At which biaxial strain in the (001) plane does the band gap of Na4CuPdF8 (P-1) reach 1.052 eV, within 0.010 eV? We answer this with PBEsol calculations in CP2K. The crystal structures come from a prior relaxation with r2SCAN. Our setup supports runs at -1.2, 0, +1.2 and +2.4 % only.

We start at 0 % and obtain 0.923 eV. To find the direction after a result below the target, we run at +1.2 % and obtain 0.988 eV. A straight line through the two latest results meets the target near +2.4 %, so the next run uses +2.4 % and returns 1.053 eV. The result matches the target of 1.052 eV within the tolerance, and the search stops after three runs.

The table below gives each run in turn, in the order in which it was made.

| strain (%) | band gap (eV) |
|---|---|
| 0 | 0.923 |
| 1.2 | 0.988 |
| 2.4 | 1.053 |